## Transverse strain of FeCo3Ni3Pd (P-4m2) as a function of strain along [001] under uniaxial stress

Target: a transverse strain of -0.94 % ± 0.10 % for FeCo3Ni3Pd (P-4m2). Parameter varied: strain along [001] under uniaxial stress. Method: SevenNet-0, SevenNet. The protocol allows calculations at -2.4, -1.2, +1.2 and +2.4 % and at no intermediate or further settings.

An initial run at +1.2 % returns -0.50 %.

At this stage the result is too high, and a crystal that is stretched in one direction usually shrinks across it. Setting +2.4 % is therefore run next. It gives -0.99 %.

The value is within the tolerance, which ends the search after two runs.